Calculations with MACE-MPA-0, performed in MACE for one candidate at a time, are used to find which of 12 crystals of space group Cmmm has a density of 7.8 g/cm³ to within 0.2 g/cm³.

Known values of the mean atomic mass are listed for each candidate in the table below.

| candidate | mean atomic mass (u) |
|---|---|
| Fe4Ni3Pt | 74.32 |
| MnGeO4 | 31.93 |
| Al4CoPtRh2 | 70.97 |
| La2ScTaO7 | 55.97 |
| FeCo2Sn3 | 88.31 |
| Fe5Pt | 79.05 |
| Fe3Ni2Pt | 80.00 |
| Li2CoCl4 | 30.66 |
| BaSr2Ti3O9 | 40.01 |
| YNi4Cu | 64.54 |
| MgZn4CdO6 | 41.19 |
| Ba4Zr5SnO15 | 54.57 |

Earlier results for crystals of space group Cmmm show that those with a higher mean atomic mass mostly have a higher density. This guides the choice of candidates. Starting with Fe5Pt, one obtains a density of 10.3 g/cm³. Since the result is too high, the search moves to a lower mean atomic mass. The candidate La2ScTaO7, whose mean atomic mass is 55.97 u, gives 6.4 g/cm³. Drawing a straight line through the two most recent results, one expects the target at a mean atomic mass of roughly 64.26 u. Among those left, YNi4Cu (64.54 u) is nearest, and its result is 7.7 g/cm³. It is thus the crystal that was sought, and the search ends here.